We want the share of Ga replaced by Al at which the density of Ga2InN3 (Cm) comes to 5.7 g/cm³, give or take 0.1 g/cm³, and we are finding it with PET-OMat-S+D3(BJ) in UPET. For now, the set of settings we can run is limited to 0, 25, 50, 75 and 100 %.

At 75 %, the starting point, the result is 5.3 g/cm³. This falls short of the target, and a single run gives no direction, so we added a run at 25 %. The result is 6.0 g/cm³. From the last two points, a straight line hits the target at roughly 46 %. The closest setting on offer is 50 %, with a result of 5.7 g/cm³. That result falls inside the tolerance, which completes the search.